For ReMoS4 (P-3m1), the pressure is sought at which the lattice parameter a equals 3.119 Å to within 0.002 Å. The lattice parameter a is calculated with PBE+D3(BJ) using VASP 6.6.1. Calculations could be carried out only at the following settings: 0, 1, 2 and 4 GPa.

The first run, at 0 GPa, gave 3.142 Å. Given that pressure usually shortens the lattice parameters, a value that is too high indicates on which side the next setting should lie. Accordingly, 2 GPa was chosen and gave 3.119 Å. The target is thus met within the tolerance, and the search concludes.